This search looks for the thickness of a film with (10-10) faces at which the mean nearest-neighbour distance of WC (NiAs type) equals 2.163 Å, to within 0.001 Å. All runs are done with MACE-MPA-0 in MACE. Only 5.1, 7.6, 10.1 and 12.6 Å are possible as settings for the runs.

A first run at 12.6 Å gives 2.173 Å. An end setting was tried first, and the value it gave lies above the target. The remaining candidates are therefore all on one side. 7.6 Å is next and yields 2.163 Å. This result is close enough to the target, so no further run is needed.